Selecting among crystals of two elements by minimum direct gap

The task is to find which of 13 crystals of two elements has a minimum direct gap of 5.871 eV, within 0.200 eV. The minimum direct gap is computed with PBEsol in ABINIT, one candidate at a time. From earlier calculations, the formation energy of each candidate is already known:

```
candidate,formation energy (eV/atom)
Hf3N4 (Fd-3m),-1.784
GeO2 (P6_222),-1.580
SiO2 (I4_1/amd),-2.737
GaN (NiAs type),-0.057
BP (zinc blende),-0.438
SiO2 (I-42d),-2.867
CaS (rock salt),-2.229
SnO2 (P6_222),-1.213
Al2O3 (R-3c),-3.121
SiO2 (P3_121),-2.863
Sn3N4 (P6_3/m),0.214
BaS3 (P-42_1m),-1.151
Nb2O5 (Pmm2),-2.668
```

In earlier results for crystals of two elements, candidates with a higher formation energy mostly showed a smaller minimum direct gap. That trend guides the selection here.

1. The first candidate is SnO2, and its minimum direct gap comes out at 1.999 eV.
2. Too low. We move to a crystal with a lower formation energy, namely Al2O3 (-3.121 eV/atom), which gives 5.958 eV.

This crystal meets the target of 5.871 eV within the tolerance, so it is the one we were looking for, found after two runs.